Matching a required ionisation energy within films that contain indium

Among 11 films that contain indium, the aim is an ionisation energy of 5.976 eV (tolerance 0.050 eV). Candidates are calculated one by one using vdW-DF-cx in SIESTA 5.4.2. The structures used here were obtained from an earlier relaxation with PBE.

Earlier calculations give the band gap of each candidate:

| candidate | crystal structure | film | band gap (eV) |
|---|---|---|---|
| Sc5InN6(010) | Cmmm | 20.5 Å | 0.336 |
| Ga3InN4(10-10) | – | 11 Å, In at the surface | 0.427 |
| In3SbAsP(100) | Imm2 | 8.9 Å | 0.634 |
| Ga2InAs3(11-20) | P3m1 | 6.3 Å | 0.478 |
| In4SeS5(100) | C2 | 19.5 Å | 0.443 |
| Al4InSb5(100) | Imm2 | 8.9 Å | 0.880 |
| GaInN2(11-20) | R3m | 8.5 Å | 0.603 |
| In3AsP2(100) | I-4m2 | 4.3 Å | 1.706 |
| GaIn3Sb4(010) | Cm | 6.9 Å | 0.296 |
| ScAl2InO6(001) | P2_1/c | 7.7 Å | 1.249 |
| InCuO2(11-20) | R-3m | 10.1 Å | 0.213 |

Prior data on films that contain indium link a larger band gap with a higher ionisation energy in most cases. This relation directs the search.

We start with In4SeS5(100), which gives 5.922 eV.

Since the value lies below the target, we choose Ga2InAs3(11-20), a crystal with a larger band gap (0.478 eV). It returns 5.001 eV.

The rule of thumb fails for Ga2InAs3(11-20), whose result moved away from the target. The band gap alone does not decide the outcome. Since the value lies below the target, we choose ScAl2InO6(001), a crystal with a larger band gap (1.249 eV). It returns 6.008 eV.

ScAl2InO6(001) gives 6.008 eV, which meets the target of 5.976 eV. In total, three runs were needed.